At which pressure does the mean nearest-neighbour distance of Ti2N (I4_1/amd) come to 2.0474 Å, within 0.0008 Å? PBE calculations in CP2K were used to find out. Runs were possible only at 0, 2.5, 5 and 7.5 GPa.

Run one was done at 0 GPa and gave 2.0535 Å. Because pressure usually brings the atoms closer together, and because the value so far was too high, the search continued with 2.5 GPa. This run gave 2.0478 Å. This was within the tolerance, and the search ended after two runs.